I looked for the strain along [0001] under uniaxial stress at which ScAlGaInO6 (R3) has a mean nearest-neighbour distance of 1.980 Å, allowing 0.001 Å either way, and used PBE in VASP for every run. Runs can be done at -3, -1.5, 0, +1.5 and +3 % and at no other setting.

I began with a run at 0 % and got 1.984 Å. At this point the result was too high. It is known that stretching a crystal usually moves its atoms apart, and that told me which side to search on. The next setting was -1.5 %, with a result of 1.980 Å. Since this lies within the tolerance, no further runs were needed. The search took two runs in total.